**Crystals that contain vanadium screened for a target elastic constant C44**

We look for a crystal with an elastic constant C44 of 201 GPa, within 4 GPa, among 9 crystals that contain vanadium. Candidates are calculated one at a time with LDA, using GPAW. Previous calculations provide the formation energy for all candidates, summarised here.

| candidate | structure | formation energy (eV/atom) |
|---|---|---|
| VC | rock salt | -0.520 |
| VPd | P4/mmm | -0.232 |
| VSiGe | I4mm | -0.331 |
| VGaNi2 | Heusler | -0.328 |
| ZrVC2 | P4/mmm | -0.518 |
| VAu3 | Cu3Au type | 0.138 |
| VRh3 | Cu3Au type | -0.394 |
| V2CO | R-3m | -1.380 |
| VRu | CsCl type | -0.192 |

Since earlier results for crystals that contain vanadium mostly pair a higher formation energy with a lower elastic constant C44, the formation energy of each candidate serves as a guide to its elastic constant C44.

The search begins with VRu. Its elastic constant C44 is 111 GPa.

That is too low. A candidate with a lower formation energy is needed, so ZrVC2 (-0.518 eV/atom) comes next and gives 168 GPa.

This is too low, so the next candidate has a lower formation energy: VC, whose formation energy is -0.520 eV/atom. It gives 200 GPa.

This crystal meets the requirement, and the search ends here.